Problem: which of 12 crystals that contain magnesium has a minimum direct gap of 1.82 eV, within 0.06 eV? The minimum direct gap is calculated with PBE in CP2K, one candidate at a time. The table below gives the known mean atomic mass of each candidate.

| candidate | structure | mean atomic mass (u) |
|---|---|---|
| MgZnO2 | P4/nmm | 30.4 |
| MgZnO2 | Pm | 30.4 |
| MgCdSn2S4 | Amm2 | 62.8 |
| Li2MgSiS4 | Pmn2_1 | 24.3 |
| Mg4HfN4 | P-43m | 36.9 |
| MgSn2PbO6 | P4/mmm | 56.5 |
| Mg2Zn3O5 | R3m | 32.5 |
| MgAu2SiS4 | Pmn2_1 | 71.8 |
| MgSiP2 | I-42d | 28.6 |
| MgCdSeS | P3m1 | 61.9 |
| MgZnO2 | Pmn2_1 | 30.4 |
| MgHfZnSe4 | C2/m | 83.4 |

Earlier results for crystals that contain magnesium show that those with a higher mean atomic mass mostly have a smaller minimum direct gap. This guides the choice of the next candidate.

First candidate: Li2MgSiS4, with 3.29 eV. The last result is too high, so the next candidate has a higher mean atomic mass: MgAu2SiS4, with 71.8 u. It gives 1.85 eV. This crystal meets the target 1.82 eV within the tolerance, so it is the one sought. The search ends after two runs.